For H4CSN2 (P2_1/c), we look for the pressure at which the band gap comes to 3.916 eV, within 0.040 eV. Each run is a calculation with LDA in VASP 6.6.1. Before these calculations, the structures had been relaxed with another method, HSE06+D3. Calculations are available only at the following settings: 0, 2, 4 and 8 GPa.

At 0 GPa, the first calculation gives 4.190 eV. Since the first run already sat at one end of the range of settings and its value was too high, the remaining candidates all lie on one side of it. Of these, 4 GPa comes next, and it gives 3.892 eV. With this, the target of 3.916 eV is met within the tolerance, and the search is complete. Interpolated between the runs, the value would equal 3.916 eV at about 3.68 GPa.